Which of these 11 crystals that contain indium reaches a band gap of 3.108 eV, within 0.100 eV? Candidates are calculated singly with LDA in CP2K. A separate method, PBE, was used to relax the structures first. Known beforehand is the mean atomic mass of every candidate:

```
candidate  structure  mean atomic mass (u)
AlGa2InO6         R3                    38
AlGaIn2O6         R3                    42
Al7InN8         P3m1                    26
RbInSiO4        P6_3                    42
ScInO3          C2/m                    42
ScAlIn2N4       P2/c                    45
MnAlInNi        P4mm                    64
YGaIn2N4      I4/mmm                    56
Y4AlInN6        Pmmm                    48
Sc4AlInN6       Pmmm                    34
AlIn6           C2/m                   102
```

Use the trend found earlier for crystals that contain indium: a higher mean atomic mass mostly means a smaller band gap.

First, RbInSiO4. Its band gap comes out as 2.582 eV.

Since the value is too low, Sc4AlInN6 follows, its mean atomic mass being lower at 34 u. It yields 0.718 eV.

Against the rule of thumb, Sc4AlInN6 lands further from the target. Clearly mean atomic mass alone does not decide, and we continue. To bring the value up, we choose a lower mean atomic mass. Al7InN8 has 26 u and gives 3.119 eV.

The search ends here: this crystal is the one sought, after three runs.